# Locating a crystal with a set density of states near the Fermi level among crystals of space group I-4m2 that contain arsenic

Of 9 crystals of space group I-4m2 that contain arsenic, which reaches a density of states near the Fermi level of 0.592 states/eV per atom, within 0.020 states/eV per atom? Calculations with PBE in CP2K answer this, one candidate at a time.

The candidates and their known mean atomic mass are as follows.

| candidate | mean atomic mass (u) |
|---|---|
| GaSb2As2P | 82.34 |
| Al2GaAsN2 | 37.77 |
| BaFeCoAs2 | 80.39 |
| GeAs2Te2S2 | 77.40 |
| RbRuMoAs2 | 86.47 |
| BaNiCuAs2 | 81.88 |
| CaFeCoAs2 | 60.94 |
| In3AsN2 | 74.57 |
| BaCuRuAs2 | 90.36 |

Earlier results for crystals of space group I-4m2 that contain arsenic show that a higher mean atomic mass mostly goes with a higher density of states near the Fermi level. This guides the choice of candidates. Starting with In3AsN2 gives a density of states near the Fermi level of 0.162 states/eV per atom. The result lies below the target, so RbRuMoAs2 is tried next, as its mean atomic mass is higher (86.47 u). It gives 0.597 states/eV per atom. This is within the tolerance, and the search stops at this crystal after two runs.